Search over the thickness of a film with (110) faces for MgO (rock salt), target band gap 4.470 eV, tolerance 0.008 eV. Method PBE0@PBE, program GPAW. The crystal structures were relaxed beforehand with PBEsol. Available settings for the runs: 4.5, 8.9, 13.4 and 17.9 Å. No other values can be run.

Initial setting 13.4 Å. Result: 4.452 eV.

The value is below the target, and the direction is not yet known. Second run at 4.5 Å gives 3.602 eV.

That step went the wrong way. At 17.9 Å the result is 4.472 eV.

That meets the target 4.470 eV within tolerance. Search stopped after three runs.